Problem: find one of 13 crystals that contain aluminium with a minimum direct gap of 1.881 eV, allowing 0.200 eV. Calculations use r2SCAN0 in VASP 6.6.1, one candidate at a time. The geometries used here come from an earlier relaxation with PBEsol.

The table lists the known mean atomic mass of every candidate.

| candidate | mean atomic mass (u) |
|---|---|
| InAlSb2 (P3m1) | 96.33 |
| ScAl3N4 (Pm-3m) | 22.74 |
| Sc2AlGaSe6 (R3) | 66.04 |
| AlAuTeS (I2_12_12_1) | 95.90 |
| YAlN2 (C2/m) | 35.98 |
| TaAlO4 (Cmmm) | 45.32 |
| TaAlO4 (P-4m2) | 45.32 |
| Al2AgAuS4 (P222_1) | 60.88 |
| LaYAl2O6 (R32) | 37.78 |
| ScAlFe2O6 (R3) | 27.96 |
| Sc3AlN4 (Cmmm) | 27.23 |
| AlIn2As3 (P3m1) | 80.23 |
| Al5InN6 (C2/m) | 27.81 |

Earlier results for crystals that contain aluminium show that those with a higher mean atomic mass mostly have a smaller minimum direct gap. This guides the choice of the next candidate.

The first candidate is TaAlO4 (Cmmm). Its minimum direct gap comes out as 4.511 eV. The value exceeds the target, so the choice moves to a higher mean atomic mass. AlIn2As3 (80.23 u) gives 1.867 eV. This is the required crystal. The search took two runs.